The aim is to find the thickness of a film with (11-20) faces for which GaAlAs2 (R3m) has an ionisation energy of 4.87 eV, with a tolerance of 0.01 eV. Each run is a calculation with BLYP in SIESTA. The crystal structures were relaxed beforehand with a different method, PBEsol. Keep in mind that runs exist for 4, 8, 12 and 16 Å only.

The search begins with a run at 4 Å. The result is 5.06 eV.

The first run was made at an extreme setting, and the result was above the target. Only one side of the range is left to try. With 8 Å the value is 4.87 eV. With this result the target of 4.87 eV is met, and the search ends.